## Finding the pressure that gives SrZrO3 (P4mm) the band gap we want

At what pressure does the band gap of SrZrO3 (P4mm) reach 3.403 eV, to within 0.005 eV? In this example we answer that question with PBE calculations in PySCF. You cannot pick any setting you like, though. A run can be carried out at 0, 3, 6 and 9 GPa only.

We begin at 0 GPa, which gives 3.306 eV. Our first run sat at one end of the range of settings, and the value it gave was too low. The only way forward is towards the other end, so we try 3 GPa next and obtain 3.338 eV. The last two runs define a straight line, which crosses the target near 9.1 GPa. The closest setting on offer is 9 GPa. It gives 3.402 eV. That falls within the tolerance, and the search is complete.